At which biaxial strain in the (001) plane does the mean nearest-neighbour distance of W3MoO12 (I4mm) come to 1.8072 Å, within 0.0010 Å? This is answered by PBEsol calculations carried out in VASP. Only -3, -2, -1 and 0 % are supported as settings for new runs.

The first run, at 0 %, gives 1.8260 Å. It is known that stretching a crystal usually moves its atoms apart. With the current value too high, −1 % was therefore chosen next, and 1.8159 Å was obtained. From a straight line through the last two results, the target is expected at about −1.9 %. The run at −2 %, the nearest possible, gives 1.8068 Å. This result lies within the tolerance of the target value, so no further runs were made.